Objective: a density of 3.93 g/cm³ ± 0.01 g/cm³ for TaNbV2O10 (Amm2), reached by adjusting the biaxial strain in the (001) plane. Method: PBE, run in VASP 6.6.1. The search is confined to 0, +1, +2 and +3 %, since runs are possible at these settings only.

The first run, at 0 %, gives 3.99 g/cm³.

Status: the value is too high. It is known that stretching a crystal usually lowers its density. Setting +1 % lies on the side this indicates, and its result is 3.93 g/cm³.

This agrees with the target within tolerance, which ends the search.